The question is which pressure gives SrBi2O6 (P-31m) a band gap of 1.756 eV, to within 0.007 eV. I answered it with r2SCAN calculations in VASP 6.6.1. Runs are only available at 0, 2.5, 5 and 7.5 GPa.

At 0 GPa the result is 1.697 eV. Since the starting run used an extreme setting and fell short, everything left lies on one side of it. 2.5 GPa is next and gives 1.758 eV. That is within the tolerance, so the search stops here.